Matching a wanted minimum direct gap among crystals of three elements

We look among 12 crystals of three elements for a minimum direct gap of 1.1 eV, within 0.2 eV. The minimum direct gap is computed for a single candidate at a time, using HSE06 in PySCF. The atom positions and cell shapes come from an earlier relaxation with PBE. The mean atomic mass of every candidate is already known. The table lists it.

| candidate | mean atomic mass (u) |
|---|---|
| K3BrCl2 (P-6m2) | 44.68 |
| InAlSb2 (P3m1) | 96.33 |
| ZrSiO4 (Cmmm) | 30.55 |
| AlGa2Sb3 (P3m1) | 88.62 |
| Ag3I2Br (P-3m1) | 109.55 |
| AlInAs2 (R3m) | 72.91 |
| HgCdTe2 (Pmn2_1) | 142.05 |
| Al2SbP (P-4m2) | 51.67 |
| LaYO3 (P3m1) | 55.16 |
| HgCdTe2 (P3m1) | 142.05 |
| AlIn2Sb3 (P3m1) | 103.65 |
| SiGeO4 (Cmmm) | 27.45 |

A rule of thumb guides the next pick. In earlier results for crystals of three elements, those with a higher mean atomic mass mostly have a smaller minimum direct gap. The first candidate is AlIn2Sb3. Its minimum direct gap comes out at 0.5 eV. To bring the value up, we need a lower mean atomic mass. AlGa2Sb3 has 88.62 u and gives 0.6 eV. The result is below the target. We turn to a crystal with a lower mean atomic mass: AlInAs2, at 72.91 u. Its result is 1.0 eV. This is the crystal the search was looking for.